Search over share of I replaced by F for a wanted volume per atom of RbI (rock salt)

It was to be found at which share of I replaced by F the volume per atom of RbI (rock salt) comes to 48.89 Å³, within 1.00 Å³. For this, calculations were run with PBEsol in VASP 6.6.1. Only 0, 25, 50, 75 and 100 % are available as settings for these runs.

First, a run at 100 % was made, giving 22.06 Å³. Since the first run already used an extreme setting and its value came out too low, the search could only continue in one direction. The next run was made at 75 %, which gave 32.48 Å³.

By a linear estimate through the last two runs, about 36 % would be needed. At 25 %, the nearest setting available, 44.58 Å³ was obtained. A linear estimate from the last two runs puts the target at about 7 %, so the nearest setting available, 0 %, was used next. It gave 48.63 Å³. The target of 48.89 Å³ is met within the tolerance, so no further runs were needed.